**Screening crystals of four elements for a wanted volume per atom**

The question for this entry: which of 10 crystals of four elements has a volume per atom of 15.04 Å³, within 0.20 Å³? We calculate the volume per atom with SevenNet-0 in SevenNet, one candidate at a time.

Below is the mean atomic mass of each candidate, known before the search starts.

```
candidate	mean atomic mass (u)
TaNb2Al7Ni2 (Cm)	56.09
La3Al2FeO9 (P4/mmm)	44.70
Ba3Zr2NbO9 (P4/mmm)	55.42
ZrHfGe2O8 (I-4)	45.25
ScAlCu2O4 (P2/m)	32.88
HfCoNiSi2 (I-4m2)	70.46
ScPb2BiO6 (Imm2)	76.43
CrFeNiPt (Pmm2)	90.40
ScTaN2F2 (P-4m2)	48.65
SrHfAl2O6 (R32)	41.61
```

To pick candidates we lean on earlier results for crystals of four elements: those with a higher mean atomic mass mostly have a larger volume per atom.

1. We begin with TaNb2Al7Ni2 and obtain 15.28 Å³.
2. That is too high, so next we take a crystal with a lower mean atomic mass: Ba3Zr2NbO9, whose mean atomic mass is 55.42 u. It gives 15.09 Å³.

That is close enough to 15.04 Å³, and this crystal is the one we were after.